This section locates, by PBEsol calculations in Quantum ESPRESSO 7.5, the biaxial strain in the (0001) plane for which the volume per atom of Ti2CN (R-3m) equals 10.00 Å³ within 0.02 Å³. Calculations are available only at 0, +1, +2 and +3 %.

At 0 %, the first calculation yields 9.59 Å³. It is known that stretching a crystal usually gives it more volume. As the result was too low, the search moved to +2 % and obtained 9.86 Å³. Drawing a straight line through the last two results gives about +3.0 % for the target. At +3 %, the nearest setting available, the result is 10.00 Å³. The result meets the target of 10.00 Å³ within the tolerance, ending the search after three runs.